The question here is which strain along [1-100] under uniaxial stress gives GeSb2Te4 (R-3m) a volume per atom of 30.38 Å³, within 0.01 Å³. I calculated it with MACE-MPA-0 in MACE 0.3.16. The only settings available for runs are -2.25, -1.5, -0.75 and 0 %.

At 0 % the result is 30.43 Å³. The result so far is too high. Since stretching a crystal usually gives it more volume, I moved to -1.5 %, which gives 30.33 Å³.

From a linear estimate over the last two runs, the target should be near -0.75 %. The nearest setting I can use is -0.75 %: 30.38 Å³. Done: -0.75 % gives 30.38 Å³, which is within tolerance, after three runs in total.